This search looks among 12 crystals of four elements for one whose effective electron mass is 0.553 mₑ within 0.020 mₑ, calculating candidates one by one with r2SCAN+D3(BJ) in VASP 6.6.1. The candidates and their minimum direct gaps, known from earlier calculations, are listed below.

```
candidate          minimum direct gap (eV)
Mo4TeSe4S3 (P3m1)                    0.707
CuBiSCl2 (Cmcm)                      0.803
InB5P3N3 (Amm2)                      0.692
ScH4NF4 (I4/mcm)                     6.784
AlGa2BP4 (Pmm2)                      1.794
AlB3PN3 (Pmm2)                       1.911
Zr2HfSnS8 (Cm)                       1.279
Ga6Te2Se3S (Cm)                      1.208
AgSbP2Se6 (C2)                       1.389
Cd5PbSe3S3 (P3m1)                    1.373
BiSbTe2Se (R3m)                      0.347
Ga8Te3Se3S2 (Pm)                     1.079
```

For crystals of four elements, earlier results indicate that the effective electron mass is mostly larger where the minimum direct gap is larger, and the search made use of this.

We begin with InB5P3N3, which gives 0.173 mₑ. The value falls short of the target, so the next candidate has a larger minimum direct gap. This is AlB3PN3, with 1.911 eV, and it gives 0.561 mₑ. The search thus ends with this crystal as the one that was sought.